## Finding the pressure that gives YAlO3 (P3m1) a desired maximum zone-centre phonon frequency without LO shift

Suppose we need the maximum zone-centre phonon frequency without LO shift of YAlO3 (P3m1) to be 720.4 cm⁻¹, within 0.6 cm⁻¹. Calculations with PBEsol in GPAW tell us which pressure achieves this. Calculations are available only at the following settings: 0, 2, 4 and 6 GPa.

The first run, at 0 GPa, gives 730.3 cm⁻¹. Starting at the limit of the range, the first run gave too high a value. The remaining settings all lie on one side of it. Of these, 2 GPa comes next. Its run gives 724.1 cm⁻¹. A linear estimate from the last two points puts the target near 3.2 GPa, so we run at 4 GPa, the closest setting, and obtain 720.1 cm⁻¹. The result lies within the tolerance of the target value, so no further runs are needed.